Among 14 crystals of space group P1, which has a transverse speed of sound of 2.0 km/s, within 0.1 km/s? To find out, we calculated the transverse speed of sound of one candidate at a time with PBEsol in VASP 6.6.1.

The table below gives the volume per atom for each candidate, as obtained in earlier calculations.

| candidate | volume per atom (Å³) |
|---|---|
| Te5Se | 30.6 |
| Be2SiSnSb3As | 24.5 |
| TiSiGeSnO8 | 18.7 |
| BPS3O | 16.8 |
| Al2GaInSe6 | 25.6 |
| GeO2 | 19.5 |
| YAl2Ga2InN6 | 12.5 |
| Be2SiSnSb2As2 | 23.0 |
| Mg2AsP7 | 19.8 |
| MgZnSi2S6 | 21.3 |
| Be2SiSnSbAs3 | 21.7 |
| ZrHf2SnO8 | 11.6 |
| Ta2SbAsO8 | 13.0 |
| Ba2Se3S | 31.1 |

For crystals of space group P1, earlier results indicate that the transverse speed of sound is mostly lower where the volume per atom is larger. The choice of candidates follows this trend.

1. The search begins with BPS3O. Its transverse speed of sound is 3.7 km/s.
2. Since the result is too high, we moved to a larger volume per atom and calculated Ba2Se3S (31.1 Å³), obtaining 1.6 km/s.
3. The linear estimate based on the last two results is a volume per atom of about 28.4 Å³. We therefore calculated Te5Se, whose volume per atom of 30.6 Å³ is the closest among those left, and obtained 1.8 km/s.
4. The result falls short of the target, which points to a crystal with a smaller volume per atom. For Al2GaInSe6, with 25.6 Å³, the value is 2.0 km/s.

This crystal therefore meets the requirement, and no further candidates need to be calculated.